Calculations with r2SCAN in the unnamed plane-wave code serve to find the strain along [11-20] under uniaxial stress that brings the volume per atom of La2YAl3O9 (P-3m1) to 10.677 Å³, to within 0.007 Å³. Calculations are available only at -0.8, 0, +0.8 and +1.6 %, so the answer must be chosen from these settings.

The search begins at 0 % with a value of 10.576 Å³.

The value so far is too low. Since stretching a crystal usually gives it more volume, the next run uses +0.8 %, which gives 10.625 Å³.

A straight line through the last two runs reaches the target near +1.65 %. The nearest available setting, +1.6 %, gives 10.675 Å³.

This agrees with the target of 10.677 Å³ within the tolerance, so the search ends after three runs.